**Candidates for a given ionisation energy among films that contain antimony**

It is to be found which of 13 films that contain antimony reaches an ionisation energy of 4.981 eV to within 0.040 eV. For this, r2SCAN calculations in VASP are run on one candidate at a time. The structures used here had been relaxed beforehand with PBEsol. The band gap of each candidate, as known from earlier calculations, is listed in the following table.

| candidate | crystal structure | film | band gap (eV) |
|---|---|---|---|
| AlGaSbAs(11-20) | R3m | 4.2 Å | 1.75 |
| Ga5SbAs4(11-20) | R3m | 8.1 Å | 1.11 |
| Ga2BSb2As(100) | Imm2 | 4.0 Å | 1.10 |
| Al5SbAs4(11-20) | R3m | 8.2 Å | 1.18 |
| Ga2SbAs(11-20) | R3m | 4.2 Å | 1.46 |
| CaSb2O6(11-20) | P-31m | 10.5 Å | 2.32 |
| AlInB2Sb4(010) | Cm | 4.0 Å | 1.18 |
| CaZn2SbAs(11-20) | P3m1 | 8.5 Å | 1.07 |
| IrSbTe(100) | Pca2_1 | 12.8 Å | 0.32 |
| Be5Sn5Sb6P4(110) | – | 11 Å, P at the surface | 0.18 |
| GaSb(110) | zinc blende | 4.3 Å | 1.14 |
| GaInSbP(11-20) | P3m1 | 6.3 Å | 0.43 |
| Sn2Sb2Te5(010) | Cm | 12.4 Å | 0.47 |

In choosing candidates, use is made of earlier results for films that contain antimony, in which a higher ionisation energy was mostly found where the band gap was larger.

1. A first calculation was made for Sn2Sb2Te5(010), giving 4.504 eV.
2. Since the result was too low, CaZn2SbAs(11-20) was chosen next for its larger band gap of 1.07 eV. A value of 4.266 eV was obtained.
3. With CaZn2SbAs(11-20), the result moved in the wrong direction, contrary to the rule of thumb. The band gap alone is evidently not decisive, and the search was carried on. To bring the result up, a candidate with a larger band gap is needed. The next calculation is for AlGaSbAs(11-20), with a band gap of 1.75 eV, and gives 5.396 eV.
4. A straight line through the last two results puts the target at a band gap of about 1.50 eV. Of the remaining candidates, Ga2SbAs(11-20) comes nearest (1.46 eV), and it gave 5.223 eV.
5. A linear estimate from the last two results places the target near a band gap of 1.05 eV. The closest remaining candidate is Ga2BSb2As(100), at 1.10 eV, for which 4.980 eV was obtained.

This is the crystal that was looked for, and no further candidates are examined. In total, five runs were required.